The task is to find the biaxial strain in the (001) plane at which ScAlN2 (P-4m2) has a maximum zone-centre phonon frequency without LO shift of 709.72 cm⁻¹, to within 2.00 cm⁻¹. Each run uses PET-MAD-S 1.6+D3(BJ) in UPET 0.3.1. Runs can only be done at -2.4, -1.6, -0.8 and 0 %. Nothing in between is available.

At 0 %, the first calculation yields 688.16 cm⁻¹. Run 1 was at an end of the available range. The value was too low. The search continues on the one remaining side. Setting -1.6 % gives 710.89 cm⁻¹. The target of 709.72 cm⁻¹ is met within the tolerance, and the search finishes after two runs. For exactly 709.72 cm⁻¹, interpolation between the runs suggests about -1.518 %.